## A search among crystals of space group C2/m that contain phosphorus for a given volume per atom

To find a crystal among 11 crystals of space group C2/m that contain phosphorus whose volume per atom equals 25.892 Å³ within 0.500 Å³, we calculated the volume per atom candidate by candidate using PET-MAD-S 1.6 in UPET.

Each candidate's mean atomic mass was known beforehand and is given in the table below.

<table>
<tr><th>candidate</th><th>mean atomic mass (u)</th></tr>
<tr><td>ScBP2</td><td>29.43</td></tr>
<tr><td>LaPb2PS6</td><td>77.66</td></tr>
<tr><td>Zn2P2O7</td><td>27.70</td></tr>
<tr><td>Hf3P4</td><td>94.20</td></tr>
<tr><td>CrP2</td><td>37.98</td></tr>
<tr><td>K4AgAuP2</td><td>65.40</td></tr>
<tr><td>AlIn2Sb2P</td><td>88.52</td></tr>
<tr><td>In2BSb2P</td><td>85.82</td></tr>
<tr><td>GaIn2Sb2P</td><td>95.64</td></tr>
<tr><td>Ga6SbPSe4</td><td>73.91</td></tr>
<tr><td>WP2</td><td>81.93</td></tr>
</table>

Since earlier results for crystals of space group C2/m that contain phosphorus show that a larger volume per atom is mostly found where the mean atomic mass is higher, the search was directed accordingly.

The initial calculation, for LaPb2PS6, gives 24.058 Å³. The value falls short of the target, and we therefore selected In2BSb2P, whose mean atomic mass of 85.82 u is higher. Its calculation gives 23.538 Å³. Contrary to the rule of thumb, the result for In2BSb2P moved away from the target, indicating that the mean atomic mass is not the sole factor, and the search continued with the remaining candidates. As the value lies below the target, the search continued with GaIn2Sb2P, which has a higher mean atomic mass of 95.64 u and gives 25.983 Å³. This candidate is accordingly the crystal in question, which brought the search to an end.